The question is at which pressure the density of SiSnPbC (Cm) comes to 7.150 g/cm³, within 0.010 g/cm³. It was answered by calculations with PET-MAD-S 1.6 using UPET 0.3.1. Results can be obtained at 0, 0.5, 1 and 1.5 GPa, and at no other settings.

At 1.5 GPa, the first calculation yielded 7.391 g/cm³. The result up to this point was too high. This, together with the fact that pressure raises the density, led to 1 GPa being calculated next, and 7.301 g/cm³ was obtained. By a linear estimate, the target is reached at about 0.16 GPa. The run at the nearest setting, 0 GPa, yielded 7.152 g/cm³. This lies within the tolerance, and the search was ended after three runs.